Question: at what shear strain between [110] and [001] is the mean nearest-neighbour distance of AlNi (CsCl type) equal to 2.4741 Å, within 0.0030 Å? Method: PBE calculations with SIESTA 5.4.2. Only the settings 0, +1.5, +3 and +4.5 % are available for runs.

The search begins at +1.5 %, which gives 2.4922 Å.

The value is too high. With only one run we cannot yet tell which direction lowers it, so a second run follows at 0 %: 2.5097 Å.

From the last two runs, a linear estimate puts the target at about +3.1 %. At +3 %, the nearest available setting, the result is 2.4745 Å.

This meets the target within the tolerance, and the search ends.